The target is a Poisson's ratio of 0.2418 ± 0.0030 for InAs (zinc blende). The required share of In replaced by Ga is found from PBEsol runs in VASP 6.6.1. Calculations are available only at 0, 25, 50, 75 and 100 %.

The run at 75 % returns 0.2617. Too high, but the trend is not yet known. A second run at 50 % yields 0.2776.

Reversing direction to 100 % yields 0.2437. The result lies within tolerance, so the search stops after three runs.